Tuning the volume per atom of MgZnPt (Imma) by varying the share of Mg replaced by In

We sought the share of Mg replaced by In at which the volume per atom of MgZnPt (Imma) reaches 16.056 Å³, within 0.040 Å³. The volume per atom was calculated with PBEsol in VASP 6.6.1. Only 0, 25, 50, 75 and 100 % are available as settings for the runs.

The first run, at 100 %, gives 16.778 Å³.

The result of the first run was too high. That run used a setting at the end of the range, so only one side was left to search. With 75 %, the value was 16.474 Å³.

A straight line through the last two runs reaches the target at about 41 %. The nearest available setting is 50 %, which gives 16.216 Å³.

A straight line through the last two runs points to about 34 %. The run at 25 %, the nearest setting, gives 16.065 Å³.

The target was 16.056 Å³, and this result is within the tolerance. The search ended after four runs.